The question here is which of 12 crystals that contain oxygen has a density of 7.020 g/cm³ to within 0.100 g/cm³. We calculate the density candidate by candidate with LAK, using VASP.

Below, the candidates are listed together with their known mean atomic mass.

| candidate | mean atomic mass (u) |
|---|---|
| AgBiO2 (R-3m) | 87.2 |
| BaSrScNbO6 (R3) | 45.9 |
| NaSbO3 (R-3) | 38.5 |
| Sr2CdSi2O7 (P-42_1m) | 38.0 |
| SiO2 (C222_1) | 20.0 |
| GdScO3 (P3m1) | 50.0 |
| AlInO3 (R3c) | 38.0 |
| Mg4SiSnO8 (F-43m) | 26.6 |
| ScBiO3 (cubic perovskite) | 60.4 |
| NbVBi2O8 (I-4m2) | 57.5 |
| LaTaO4 (Cmmm) | 64.0 |
| CdNiO2 (P4/mmm) | 50.8 |

In earlier results for crystals that contain oxygen, candidates with a higher mean atomic mass mostly also had a higher density, so we let the mean atomic mass steer the search.

1. Calculating NbVBi2O8 first, we find a density of 6.174 g/cm³.
2. The value lies below the target, so we move to LaTaO4, whose higher mean atomic mass of 64.0 u should help. It gives 7.028 g/cm³.

This is close enough to 7.020 g/cm³ to satisfy the tolerance, and we take this crystal as the result.